Which biaxial strain in the (11-20) plane gives HgCdSe2 (P3m1) a volume per atom of 28.29 Å³, within 0.05 Å³, is the question here, and calculations with PBEsol in VASP 6.6.1 settle it. Only the settings -4.5, -3, -1.5 and 0 % enter the calculations, so the answer must come from among them.

Starting at 0 %, we find 28.66 Å³.

The value so far is too high. Since stretching a crystal usually gives it more volume, the search moves to -1.5 %, which gives 28.31 Å³.

With this result inside the tolerance, the search concludes.